Task: among 9 crystals of two elements, identify one whose volume per atom is 10.528 Å³ to within 0.600 Å³. The volume per atom is obtained with PBEsol+SOC calculations in the unnamed plane-wave code, one crystal at a time.

The table gives the known mean atomic mass of each candidate.

```
candidate    structure  mean atomic mass (u)
SrCl2         fluorite                  52.8
GaN        zinc blende                  41.9
GaAs       zinc blende                  72.3
GaN           wurtzite                  41.9
HgTe       zinc blende                 164.1
MgSe       zinc blende                  51.6
MoS2               R3m                  53.4
AlN           wurtzite                  20.5
AlRu         CsCl type                  64.0
```

In earlier results for crystals of two elements, the mean atomic mass and volume per atom mostly rise together, a higher mean atomic mass going with a larger volume per atom. This shapes the choice.

The first candidate is GaN (wurtzite). Its volume per atom comes out at 11.371 Å³.

The result is too high, so a crystal with a lower mean atomic mass comes next: AlN, with a mean atomic mass of 20.5 u. It gives 10.461 Å³.

This crystal therefore meets the requirement, which ends the search.